The goal is to find the biaxial strain in the (0001) plane at which the volume per atom of Sc6FeSb2 (P-62m) comes to 20.685 Å³, give or take 0.030 Å³. The tool for this is PBEsol, run in VASP 6.6.1. The calculations could be run only at -3, -2, -1 and 0 %.

At 0 %, the first calculation yields 21.125 Å³.

The result is too high. Basic physics says that stretching a crystal usually gives it more volume. This makes -1 % the sensible next setting. It returns 20.897 Å³.

By a linear estimate, the target lies near -1.9 %. The next run uses the closest setting, -2 %. It returns 20.677 Å³.

This meets the target closely enough, and the search ends.

The runs are gathered in the table that follows. Their order matches the order in which they were made.

```
strain (%)  volume per atom (Å³)
0                         21.125
-1                        20.897
-2                        20.677
```